At which biaxial strain in the (001) plane does the strain normal to the plane of BaO (rock salt) come to −0.7 %, within 0.2 %? This question is addressed by r2SCAN+D4 calculations performed with VASP 6.6.1. The settings considered here are limited to -2.4, -1.2, +1.2 and +2.4 %.

A first run is performed at +2.4 % and gives −1.6 %.

The present value is too low. Because a crystal that is stretched in a plane usually gets thinner across it, the appropriate next setting is +1.2 %, and this yields −0.8 %.

This value meets the target within the tolerance, and no further calculations are required.